We search 11 crystals that contain lithium for one with a volume per atom of 9.322 Å³ (to within 0.700 Å³), calculating candidates one by one with PET-MAD-S 1.6+D3(BJ) in UPET 0.3.1.

We list the known mean atomic mass for each candidate here.

| candidate | mean atomic mass (u) |
|---|---|
| Li6SbAs (P4/nmm) | 29.79 |
| LiSn2BiO6 (R3) | 54.93 |
| Li2AgPSe4 (I-42m) | 58.58 |
| LiBiBr4 (R-3m) | 89.26 |
| LiYF4 (I4_1/a) | 28.64 |
| NaLi3H4 (Pm-3m) | 5.98 |
| Li2TiWF12 (R-3m) | 29.60 |
| LiI (rock salt) | 66.92 |
| Li8PbO6 (R-3) | 23.91 |
| CaLiP (P-62m) | 26.00 |
| NaLiNb2O6 (R3) | 31.17 |

In earlier results for crystals that contain lithium, candidates with a higher mean atomic mass were mostly those with a larger volume per atom. This informs which one we try next. We start with Li6SbAs, which gives 15.211 Å³. To bring the value down, the search moves to a lower mean atomic mass and takes NaLi3H4 (5.98 u), which gives 9.184 Å³. That matches the target of 9.322 Å³, so this is the crystal sought.